Among 11 crystals that contain nickel, we want one whose density is 7.493 g/cm³, within 0.200 g/cm³. The density is calculated for each candidate in turn, with vdW-DF-cx in SIESTA. The mean atomic mass of each candidate is already known and is listed below.

```
candidate      structure  mean atomic mass (u)
NiCuSn8             C222                 107.2
Ni3Au3Sn2           Amm2                 125.6
NiRuSi2             P2_1                  54.0
Ni3Ag3Sn2           Amm2                  92.1
NiCu4Ag2            I4mm                  75.5
ScNiSb      half-Heusler                  75.1
Al3NiRhIr           P3m1                  72.5
Al4Ni3              C2/m                  40.6
SrTiNi2As2           R3m                  67.1
Ni2PI              P-6m2                  68.8
Nb2CoNiSi2          R-3m                  59.9
```

Within crystals that contain nickel, the density is mostly higher when the mean atomic mass is higher, based on earlier results. We lean on that here.

Starting with Al3NiRhIr, we get a density of 9.203 g/cm³. Since the value is too high, we try NiRuSi2, which has a lower mean atomic mass of 54.0 u. Result: 7.347 g/cm³. That matches the target of 7.493 g/cm³, and the search ends with this crystal.